Tuning the minimum optical phonon frequency of S (P3_221) by strain along [1-100] under uniaxial stress

The question is at which strain along [1-100] under uniaxial stress the minimum optical phonon frequency of S (P3_221) reaches 129.04 cm⁻¹, within 0.40 cm⁻¹. We answer it with PBE+D3(BJ) calculations in VASP. No settings other than -3, -1.5, 0, +1.5 and +3 % can be used for a run.

Run 1 is made at 0 %. Result: 126.75 cm⁻¹. Too low. To learn the direction, we make a second run at -1.5 %, which yields 128.80 cm⁻¹. The target is reached within the tolerance after two runs, and the search is complete.